Screening crystals of space group Cmmm for a given density

The question here is which of 9 crystals of space group Cmmm has a density of 9.89 g/cm³, within 0.20 g/cm³. The density was calculated with LDA in VASP 6.6.1, for one candidate at a time. We list below the mean atomic mass of all candidates, which is known beforehand.

```
candidate   mean atomic mass (u)
VMnO4                         28
Si3GeO8                       24
VCoTe4                       103
HfSn2Pb3O9                    79
NbMo5                         95
Al4Ni3Ag                      49
VCoO4                         29
VCoSe4                        71
VCoS4                         40
```

The choice is guided by earlier results for crystals of space group Cmmm: those with a higher mean atomic mass mostly also have a higher density. A first calculation for Al4Ni3Ag gives 6.57 g/cm³. The result falls short of the target, which points to a crystal with a higher mean atomic mass. For NbMo5, with 95 u, the value is 10.28 g/cm³. Since the result is too high, we moved to a lower mean atomic mass and calculated HfSn2Pb3O9 (79 u), obtaining 9.81 g/cm³. The search is complete: this is the crystal being looked for.